For Al2GaN3 (P4/nmm) we search for the pressure that gives a c-axis lattice thermal conductivity at 300 K of 21.78 W/(m K) within 0.70 W/(m K). Each run is a PBEsol calculation in VASP. Runs are possible only at 0, 5, 10 and 20 GPa.

Our first setting is 20 GPa. It gives 28.85 W/(m K). Because the first run already used an extreme setting and its value was too high, the search can only move in one direction. We tried 5 GPa next, which gives 17.82 W/(m K). From the last two runs, a straight line predicts the target at roughly 10.4 GPa. The nearest setting on offer is 10 GPa. It yields 21.43 W/(m K). This is close enough to the target of 21.78 W/(m K), and the search stops after three runs.